We want the band gap of WO3 (P4/ncc) to equal 1.00 eV, within 0.01 eV. The setting we vary is the biaxial strain in the (100) plane. Each run is a PBE calculation in VASP. Keep in mind that only a few settings are available. They are -3, -1.5, 0, +1.5 and +3 %.

Our starting point is +3 %. There the calculation gives 0.53 eV.

A result that is too low at the outermost setting leaves only one direction open. The subsequent run therefore used +1.5 %, for which the value was 0.57 eV.

We moved in the right direction, but not far enough. The next run is further on, at 0 %. It gives 0.78 eV.

A straight line through the two latest points crosses the target at roughly -1.6 %. So we go to -1.5 %, the nearest setting. This gives 1.00 eV.

The result is close enough to the target of 1.00 eV. We can stop the search now.